**Finding a target elastic constant C33 within crystals of space group R-3 that contain oxygen**

The question is which of 9 crystals of space group R-3 that contain oxygen reaches an elastic constant C33 of 67 GPa, within 10 GPa. I compute the candidates one by one with PBE in VASP.

The volume per atom of each candidate is known from earlier calculations and is listed below.

| candidate | volume per atom (Å³) |
|---|---|
| SnPbBi2O6 | 17.1 |
| ScAlO3 | 10.3 |
| CdSnO3 | 13.6 |
| Y2ScAlO6 | 11.6 |
| Li2WGeO6 | 9.8 |
| LiBiO3 | 13.0 |
| KBiO3 | 18.0 |
| TaSn2BiO6 | 15.3 |
| LiNbO3 | 11.4 |

Earlier results for crystals of space group R-3 that contain oxygen show that those with a larger volume per atom mostly have a lower elastic constant C33. I used this to choose among the candidates. Starting with TaSn2BiO6, I obtain an elastic constant C33 of 86 GPa. Since the value is above the target, I choose SnPbBi2O6, whose volume per atom is larger at 17.1 Å³. Its result is 100 GPa. Contrary to the rule of thumb, SnPbBi2O6 took the value further from the target. The volume per atom clearly does not decide everything, and I go on. To bring the value down, I pick KBiO3, with a larger volume per atom (18.0 Å³), and get 64 GPa. So this crystal is the one I was looking for, found after three runs.